We look for the pressure that gives Rh (fcc) a Fermi velocity of 6.24 ×10⁵ m/s, to within 0.01 ×10⁵ m/s, using PBE in FLEUR. The structures come from an earlier relaxation with PBEsol, a different method from the one used here. We can run the calculations only at 0, 2, 4, 6 and 8 GPa.

At 0 GPa the calculation returns 6.18 ×10⁵ m/s. Since the first run already uses an extreme setting and its value is too low, the search can only move one way. 2 GPa is next and gives 6.24 ×10⁵ m/s. That lies close enough to 6.24 ×10⁵ m/s, and the search ends after two runs.